Finding the strain along [110] under uniaxial stress that gives PbCl2 (fluorite) a chosen volume per atom

Calculations with MACE-MPA-0, run in MACE 0.3.16, can tell us at which strain along [110] under uniaxial stress the volume per atom of PbCl2 (fluorite) comes to 29.529 Å³, within a tolerance of 0.020 Å³. It helps to keep in mind that the calculations cover just -3, -1.5, 0, +1.5 and +3 %, and nothing beyond these settings.

Starting at 0 %, the calculation returns 29.329 Å³. The value so far is too low. Since stretching a crystal usually gives it more volume, the next setting to try is +1.5 %, on the side this points to. It gives 29.422 Å³.

If the result changed in a straight line, the target would lie at about +3.2 %. The run at +3 %, the nearest available setting, gives 29.530 Å³. The value now falls within the accepted range around the target, so the search is complete after three runs.